Tuning Al2GaInSbAsP2 (Cm) to a wanted volume per atom by varying the biaxial strain in the (010) plane

To find the biaxial strain in the (010) plane that brings the volume per atom of Al2GaInSbAsP2 (Cm) to 23.36 Å³ (within 0.04 Å³), I ran a series of PET-OMat-S+D3(BJ) calculations with UPET. The settings available are -3, -2, -1 and 0 %. No other values can be run.

At 0 % the result is 24.07 Å³. The value so far is too high. Since stretching a crystal usually gives it more volume, the next setting to try is -2 %, and that gives 23.60 Å³. Drawing a straight line through the last two points puts the target near -3.0 %. The closest setting I can use is -3 %, and it gives 23.35 Å³. That meets the target within the tolerance, and the search ends here.